Calculations with r2SCAN in the unnamed code are used to find the biaxial strain in the (10-10) plane at which BiFeO3 (R3c) has a minimum direct gap of 1.965 eV, within 0.005 eV. Only the settings -2, -1, 0, +1 and +2 % are supported for runs.

The initial run is made at 0 % and gives 1.951 eV.

With one result too low and no direction known, the next run goes to +1 %. It gives 1.965 eV. The result matches the target 1.965 eV within the tolerance, so no further runs are needed.